Target: a uniaxial stress of 1.487 GPa (tolerance 0.100 GPa) for Ga2AsP (Cm), adjusted through the strain along [001] under uniaxial stress. Method: MACE-MPA-0, MACE. Within this data set, the setting takes the values -1.6, -0.8, +0.8 and +1.6 % only.

The initial calculation at +0.8 % yields 0.733 GPa. The value obtained so far is too low, and more stretching needs more tensile stress. The search therefore moved to +1.6 %, where the result is 1.459 GPa. This is within the tolerance, and the search ends after two runs.